For MgTa2O6 (P4_2/mnm), we search for the pressure that gives a minimum direct gap of 3.20 eV within 0.01 eV, calculating each setting with revPBE in SIESTA. The crystal structures had been relaxed with PBEsol before these calculations. Keep in mind that calculations are available only at 0, 4, 8, 12 and 16 GPa, so the answer has to be one of these settings.

The first run, at 8 GPa, gives 3.09 eV. The result falls short of the target. A second point is needed to see the trend, and at 0 GPa we find 2.94 eV.

Drawing a straight line through the last two results, we expect the target at about 13.9 GPa. The nearest setting we can use is 12 GPa, and it gives 3.16 eV. A straight line through the last two runs reaches the target at about 14.2 GPa. The nearest available setting is 16 GPa, which gives 3.20 eV. That is close enough to the target of 3.20 eV, and the search ends after four runs.